This section searches 9 crystals that contain iodine for a minimum direct gap of 3.02 eV, with a tolerance of 0.07 eV. The calculations use PBE+D3(BJ) in the unnamed plane-wave code and proceed candidate by candidate. The following table gives the known mean atomic mass of each candidate.

| candidate | mean atomic mass (u) |
|---|---|
| CdI2 (CdI2 type) | 122 |
| HgI2 (2H-MoS2 type) | 151 |
| LaI3 (Cmcm) | 130 |
| CrI3 (BiI3 type) | 108 |
| PbI2 (2H-MoS2 type) | 154 |
| MgI2 (CdI2 type) | 93 |
| AgI (rock salt) | 117 |
| PbI2 (CdI2 type) | 154 |
| BeI2 (CdI2 type) | 88 |

Among crystals that contain iodine, a higher mean atomic mass has in earlier results mostly gone together with a smaller minimum direct gap. The search draws on this tendency. The first candidate is LaI3. Its minimum direct gap comes out as 2.00 eV. Since the value is too low, the next candidate should have a lower mean atomic mass. For CrI3 (108 u), the result is 1.17 eV. The result for CrI3 moved away from the target, against the rule of thumb. The mean atomic mass is evidently not all that counts. The search continues. The next candidate, BeI2, has a lower mean atomic mass of 88 u, since the last result was too low. It gives 2.99 eV. This value is close enough to the target of 3.02 eV. The search among the crystals ends here.